Goal: find a crystal among 12 crystals that contain indium with a transverse speed of sound of 5.3 km/s ± 0.1 km/s. Each candidate gets its own PET-OMAD-S run in UPET 0.3.1.

Known mean atomic mass for all candidates:

| candidate | mean atomic mass (u) |
|---|---|
| GaInB2N4 (I-4) | 33 |
| Ga3InAsN3 (P3m1) | 55 |
| AlIn4As4P (Cm) | 82 |
| AlGa2InSbAs3 (Pmm2) | 78 |
| Al3In3As5P (Cm) | 69 |
| Ga3InSb4 (P-4m2) | 101 |
| Sc8AlInN10 (R-3m) | 32 |
| In7Au4Sb (Amm2) | 143 |
| AlGa2In2As5 (R3m) | 77 |
| In4BiP3 (I-42m) | 95 |
| AlIn5Sb4As2 (Cm) | 103 |
| Al2In3Sb3N2 (Imm2) | 79 |

The choice leans on earlier results for crystals that contain indium, where a higher mean atomic mass has mostly meant a lower transverse speed of sound.

Candidate 1 is Al2In3Sb3N2, with a transverse speed of sound of 1.7 km/s. That's too low, so next is a crystal with a lower mean atomic mass: Sc8AlInN10, at 32 u. It gives 5.3 km/s. So this crystal is the one, and no further candidates need checking.